Calculations with PBE+U in VASP are run on one candidate at a time to find which of 10 crystals of space group P4_2/mnm has a volume per atom of 26.2 Å³, within 0.2 Å³. The known mean atomic masses of the candidates are given in the table that follows.

\begin{tabular}{lr}
\hline
candidate & mean atomic mass (u) \\
\hline
NiHg2F6 & 64 \\
KNa2CrO3 & 26 \\
Cr2OsO6 & 43 \\
Li2CdFeO3 & 33 \\
Li2VF6 & 20 \\
Na2VF6 & 23 \\
EuFe4P2 & 62 \\
Cs6Co2O5 & 77 \\
EuFe4Ge2 & 74 \\
GdFe4Si2 & 62 \\
\hline
\end{tabular}

For crystals of space group P4_2/mnm, earlier results show that the mean atomic mass and the volume per atom mostly rise together, with a higher mean atomic mass usually meaning a larger volume per atom. This pattern guided which candidates were tried. The search begins with Li2CdFeO3, and the calculation gives 12.5 Å³. Being below the target, this calls for a higher mean atomic mass. The next candidate is therefore EuFe4Ge2, whose mean atomic mass of 74 u leads to 15.8 Å³. That result is too low, so the next candidate is a crystal with a higher mean atomic mass: Cs6Co2O5, whose mean atomic mass is 77 u. It gives 26.3 Å³. That result matches the target of 26.2 Å³, so this crystal is the one that was sought.